Which of 13 crystals of 5 elements has an effective hole mass of 1.87 mₑ, to within 0.07 mₑ? To answer this, the effective hole mass is calculated with PBEsol in VASP 6.6.1 for one candidate at a time. Previous calculations supply the following values of the band gap for the candidates.

```
candidate                band gap (eV)
BaCaZrHfO6 (I-4)                 3.884
Au2SeC2SN2 (Pm)                  1.717
MgZn2HgSe2S2 (Ima2)              0.944
Cs4Li2GaInCl12 (I4/mmm)          0.910
AlIn3B2Sb3P3 (P31m)              0.570
Ba4AlGa3Si4H4 (P3m1)             0.450
Mg2Cd2HgSe4S (Pm)                0.446
MgZnGa2In2O8 (Pm)                1.529
Sc4AlGa2InN8 (P2/m)              0.757
Ca2AgAu3Si2S8 (P2)               0.731
BaAlGaO3F2 (P-62c)               4.048
MgCd3Te2SeS (Pmm2)               0.743
CdHg3Pb2Te4Se2 (Cm)              0.536
```

Earlier results for crystals of 5 elements show that those with a larger band gap mostly have a larger effective hole mass, and this guides the choice of candidates.

For Sc4AlGa2InN8, the first candidate, the calculation yields 0.27 mₑ.

Being too low, this value points to a crystal with a larger band gap. BaCaZrHfO6, with 3.884 eV, is calculated next and gives 1.27 mₑ.

Since the value falls short of the target, the next candidate should have a larger band gap. The choice falls on BaAlGaO3F2 (4.048 eV), which gives 1.88 mₑ.

With this value, the crystal meets the target of 1.87 mₑ and the search is complete after three runs.